Selecting from crystals of space group P4/mmm that contain palladium by elastic constant C13

Which of 10 crystals of space group P4/mmm that contain palladium has an elastic constant C13 of 129.6 GPa, within 4.0 GPa? To answer this, we calculate the elastic constant C13 with MACE-MPA-0 in MACE 0.3.16, one candidate at a time.

Earlier calculations already give the formation energy of each candidate, as listed in the table below.

```
candidate   formation energy (eV/atom)
V3Zn8Pd                          −0.06
HfTiZnPd                         −0.36
PdGeO2                           −0.48
Co2PdRuSi8                       −0.37
FePdIr6                           0.05
FePd6Pt                          −0.08
ZnNiPd2                          −0.25
MnNi6Pd5                          0.01
FeNi5PdRe                         0.03
Ga6AgPd                          −0.13
```

The choice is guided by earlier results for crystals of space group P4/mmm that contain palladium. In these, a higher formation energy mostly comes with a higher elastic constant C13.

First we calculate Ga6AgPd and obtain 54.0 GPa.

Below the target: a higher formation energy is needed, and FePdIr6, at 0.05 eV/atom, gives 231.2 GPa.

A linear estimate from the two most recent results suggests a formation energy of roughly −0.05 eV/atom. The closest candidate left is V3Zn8Pd, at −0.06 eV/atom, which yields 100.7 GPa.

That is too low, so the next candidate should have a higher formation energy: FeNi5PdRe, at 0.03 eV/atom. It gives 158.2 GPa.

A straight line through the last two results puts the target at a formation energy of about −0.01 eV/atom. Of the remaining candidates, MnNi6Pd5 comes nearest, with 0.01 eV/atom, and gives 153.4 GPa.

After five runs, it is worth taking stock. The rule behind the search, together with the values computed so far, places the wanted formation energy between −0.06 eV/atom and 0.01 eV/atom. None of the candidates left to try has a value in that interval, so the search stops at this point. Of the crystals computed, MnNi6Pd5 came closest, at 153.4 GPa.